Which of 13 films that contain oxygen has an ionisation energy of 5.712 eV, within 0.200 eV? Candidates are calculated one at a time with PBEsol in VASP.

Previous calculations give these mean nearest-neighbour distances for the candidates.

```
candidate	crystal structure	film	mean nearest-neighbour distance (Å)
SiO2(100)	rutile	8.4 Å	1.7367
TiO2(110)	C2/m	7.1 Å	1.8192
K2HgO2(100)	I4/mmm	7.8 Å	2.1761
SnSiO4(100)	I-4	10.5 Å	1.6962
SrCO3(001)	Pnma	4.2 Å	1.5265
Zn2SiO4(010)	Pbam	14.1 Å	1.8397
RbTcO4(001)	I4_1/a	9.8 Å	1.9114
HfO2(010)	P2_1/c	5.2 Å	1.9627
LaZnSbO(100)	P4/nmm	8.4 Å	2.4440
Sr2TiO4(001)	I4/mmm	6.3 Å	2.1482
NaSc2AgO4(010)	C2/m	4.8 Å	2.0792
Li2ZnGeO4(010)	C2/m	7.3 Å	1.8962
GeO2(001)	Pbcn	7.2 Å	1.7900
```

Previous data on films that contain oxygen link a larger mean nearest-neighbour distance to a lower ionisation energy in most cases, and that steers which candidate comes next.

Starting with NaSc2AgO4(010), the result is 3.885 eV. With the value too low, Zn2SiO4(010) comes next for its smaller mean nearest-neighbour distance of 1.8397 Å, and it gives 5.683 eV. Close enough to 5.712 eV. This crystal is the one, found after two runs.